The question is at which biaxial strain in the (001) plane the strain normal to the plane of BaSrZrSnO6 (F-43m) reaches -0.57 %, within 0.10 %. Calculations with rigid-ion Morse in LAMMPS 22 Jul 2025 provide the answer. Calculations are available only at -2, -1, +1 and +2 %, so the search is confined to these settings.

At -2 %, the initial run yields 1.21 %. It is known that a crystal that is stretched in a plane usually gets thinner across it. As the result so far was too high, the search continued with -1 %, yielding 0.59 %.

Drawing a straight line through the last two points suggests a setting of about +0.9 %. The calculation at +1 %, the nearest possible value, gives -0.54 %. This lies within the tolerance, and the search ended there.

The complete series of runs, in the order in which it was carried out, is given in the following table.

| strain (%) | normal strain (%) |
|---|---|
| -2 | 1.21 |
| -1 | 0.59 |
| 1 | -0.54 |